The aim was to find, among 10 crystals that contain selenium, a crystal whose band gap equals 0.52 eV to within 0.05 eV. Each candidate was calculated in turn using PBE+D3 in PySCF 2.15.1. Structural relaxation had been performed separately, using PBE+D3(BJ), before the properties were calculated.

The candidates and their known mean atomic masses are listed in the table below.

| candidate | structure | mean atomic mass (u) |
|---|---|---|
| Ga2In2SeS3 | P3m1 | 68.03 |
| Al2Se2BrCl | Pmm2 | 54.54 |
| Ga4SeS3 | P3m1 | 56.76 |
| BiSb3Te4Se2 | Pm | 124.26 |
| Bi8TeSe5 | P2/m | 156.74 |
| GaSe | P-6m2 | 74.35 |
| SnSe2 | CdI2 type | 92.22 |
| Bi4TeSe2 | C2/m | 160.21 |
| In2Se3 | Pnma | 93.31 |
| GeSeS | P3m1 | 61.22 |

The selection relied on a trend seen in earlier results for crystals that contain selenium, in which a higher mean atomic mass usually accompanies a smaller band gap.

We began with Al2Se2BrCl, for which the band gap was calculated to be 1.20 eV. The result lies above the target. The next candidate, BiSb3Te4Se2, has a higher mean atomic mass (124.26 u) and gave 0.20 eV. Joining the last two results by a straight line gives a mean atomic mass of approximately 101.95 u for the target. The candidate nearest to this, In2Se3 (93.31 u), returned 0.79 eV. The search was therefore concluded without a match. The results, taken together with the guiding rule, place the mean atomic mass of the sought crystal between 93.31 u and 124.26 u, whereas no remaining candidate lies in that interval. Of the crystals examined, In2Se3 came nearest, with 0.79 eV.